Thickness of a film with (010) faces as a handle on the mean nearest-neighbour distance of NiSb2 (Pnnm)

At which thickness of a film with (010) faces does the mean nearest-neighbour distance of NiSb2 (Pnnm) reach 2.5240 Å, to within 0.0009 Å? We answer this with MACE-MPA-0 calculations in MACE 0.3.16. We can run the calculations at 6.3, 9.4, 12.6 and 15.7 Å, and at no other settings.

Our first run is at 12.6 Å. It yields 2.5377 Å.

The value is above the target. Since one run gives no direction, we try 9.4 Å next, which gives 2.5277 Å.

The step helped but did not go far enough. At 6.3 Å, further along, the result is 2.5240 Å.

This is within the tolerance, so the search ends here.